This search looked for a crystal among 10 crystals that contain carbon with a minimum direct gap of 1.7 eV, within 0.2 eV. The minimum direct gap was computed one candidate at a time, with SCAN in VASP. Before these calculations, all structures had been relaxed with r2SCAN.

The following table lists the candidates with their mean atomic mass, which did not need to be calculated.

| candidate | mean atomic mass (u) |
|---|---|
| SiC (zinc blende) | 20.05 |
| Ca4CCl4 (I4/mmm) | 34.90 |
| Si3Ge3SnC (Cm) | 54.11 |
| Mg2C (antifluorite) | 20.21 |
| SiCO4 (P-3m1) | 17.35 |
| SnAs2H5CI3 (Amm2) | 55.53 |
| SiC (wurtzite) | 20.05 |
| CO2 (P4_12_12) | 14.67 |
| HfSi5C6 (P3m1) | 32.58 |
| MgC2 (I4/mmm) | 16.11 |

The choice was guided by earlier results for crystals that contain carbon, in which a higher mean atomic mass was mostly found together with a smaller minimum direct gap.

The first calculation was for MgC2, and the result was 3.9 eV. This was too high, so a crystal with a higher mean atomic mass was chosen next: HfSi5C6, whose mean atomic mass was 32.58 u. It gave 1.6 eV. At 1.6 eV, HfSi5C6 was close enough to 1.7 eV, and the search was complete after two runs.